Setting the bulk modulus of NaCl (rock salt) by adjusting the share of Na replaced by Cs

At what share of Na replaced by Cs does NaCl (rock salt) get a bulk modulus of 15.67 GPa, within 0.30 GPa? Calculations with PBEsol in VASP answer that. The available runs are at 0, 25, 50, 75 and 100 %, and computing at any other setting was not possible.

The first run, at 25 %, gives 19.86 GPa.

Since the value is too high and a single point gives no direction, I tried 50 % next, which gives 17.60 GPa.

A straight line through the last two runs reaches the target at about 71 %. The nearest available setting is 75 %, which gives 15.85 GPa.

Close enough: the result is within tolerance, and three runs were needed in total.